### Share of N replaced by P as a handle on the band gap of BN (single layer)

Here's a search for the share of N replaced by P at which BN (single layer) has a band gap of 3.927 eV (tolerance 0.200 eV). All runs are HSE06, done in VASP. The crystal structures were relaxed beforehand with a different method, PBE. The calculations can only be done at 0, 25, 50, 75 and 100 %. Any answer has to come from that set.

The first run, at 50 %, gives 2.781 eV. Too low. With only one point it isn't clear which way to move, so I tried 0 % next and got 5.632 eV.

A straight-line fit to the last two runs points to about 30 %. The nearest setting is 25 %, with a result of 3.802 eV. This one is inside the tolerance, which ends the search.

The table below gathers every run from the steps above, in chronological order.

```
share replaced (%)  band gap (eV)
50                          2.781
0                           5.632
25                          3.802
```